## LaNd (R-3m): biaxial strain in the (0001) plane required for a given strain normal to the plane

Question: at which biaxial strain in the (0001) plane does the strain normal to the plane of LaNd (R-3m) reach 0.57 %, within 0.05 %? Answered by calculations with MACE-MPA-0 in MACE. Only the settings -1.5, -0.75, +0.75 and +1.5 % are available for calculation.

The first run is at -0.75 % and gives 0.26 %.

Result so far: too low. Known relation: a crystal that is stretched in a plane usually gets thinner across it. Next setting accordingly: -1.5 %. Value: 0.55 %.

This is within the tolerance, and the search ends.